Finding the biaxial strain in the (0001) plane at which GaAlN2 (P3m1) attains a target volume per atom

I searched for the biaxial strain in the (0001) plane at which the calculated volume per atom of GaAlN2 (P3m1) equals 11.278 Å³ within 0.010 Å³. All runs used CHGNet 0.3.0 in the chgnet package. I could run the calculations only at the following settings: -1, -0.5, 0, +0.5 and +1 %.

A first run at 0 % resulted in 11.153 Å³.

The last result was too low, and because stretching a crystal usually gives it more volume, the following run used +1 %. It returned 11.274 Å³. The result meets the target of 11.278 Å³ within the tolerance, which ended the search after two runs.